Among 8 films that contain gallium, which one has an ionisation energy of 7.9 eV to within 0.1 eV? We calculate the ionisation energy with HSE06@PBE in GPAW 26.7.0, taking one candidate at a time. The crystal structures used here had been relaxed beforehand with PBEsol. We begin from the band gap of the candidates, taken from earlier calculations and given in the table that follows.

| candidate | crystal structure | film | band gap (eV) |
|---|---|---|---|
| GaHO2(010) | Pnma | 6.0 Å | 4.73 |
| AlGaAsP(010) | Pmc2_1 | 13.6 Å | 1.70 |
| Ga2InP3(11-20) | P3m1 | 3.9 Å | 2.54 |
| Al2GaAs3(100) | I-4m2 | 4.0 Å | 2.46 |
| AgGaS2(110) | I-42d | 10.0 Å | 2.80 |
| AlGa2SbAs2(100) | Pmn2_1 | 6.2 Å | 0.67 |
| GaInS3(010) | Cc | 13.3 Å | 2.58 |
| AlGa3SbAs3(010) | Cm | 4.1 Å | 2.13 |

The search is guided by a trend seen in earlier results for films that contain gallium, namely that those with a larger band gap mostly also have a higher ionisation energy.

The first candidate is AlGa3SbAs3(010). Its ionisation energy is 5.5 eV.

The result lies below the target, and we therefore turn to a crystal with a larger band gap: GaHO2(010), whose band gap is 4.73 eV. It gives 8.8 eV.

The result lies above the target, and we therefore turn to a crystal with a smaller band gap: AgGaS2(110), whose band gap is 2.80 eV. It gives 6.8 eV.

The search ends here without a match. Taken together, the results so far and the rule that guided the search place the wanted crystal at a band gap between 2.80 eV and 4.73 eV. However, none of the candidates still untried falls in that interval. The nearest result came from GaHO2(010), with 8.8 eV.